Of 8 crystals that contain oxygen, one is sought whose density comes to 8.5 g/cm³, within 0.2 g/cm³. Each candidate is calculated in turn with PET-OMat-S in UPET.

The mean atomic mass of the candidates, known in advance, is listed below.

| candidate | structure | mean atomic mass (u) |
|---|---|---|
| BaEuTi2O6 | P4/mmm | 48 |
| Ba2MnCrO6 | P-3m1 | 48 |
| PbSbO3 | cubic perovskite | 75 |
| Ca6GeSnO2 | P4/mmm | 46 |
| CaPtB2O6 | R-3 | 35 |
| ZnSnO2 | Pm | 54 |
| CdO | rock salt | 64 |
| Li5SbO | F-43m | 25 |

Earlier results for crystals that contain oxygen show that those with a higher mean atomic mass mostly have a higher density. This guides the choice among the candidates. The calculation for Li5SbO comes first and yields 2.4 g/cm³. Since the value lies below the target, CdO is chosen next for its higher mean atomic mass of 64 u. It yields 7.8 g/cm³. A straight line through the last two results puts the target at a mean atomic mass of about 69 u. Of the crystals left, PbSbO3 comes nearest (75 u) and gives 8.4 g/cm³. The result lies within the tolerance, so this crystal is the one sought. The search took three runs.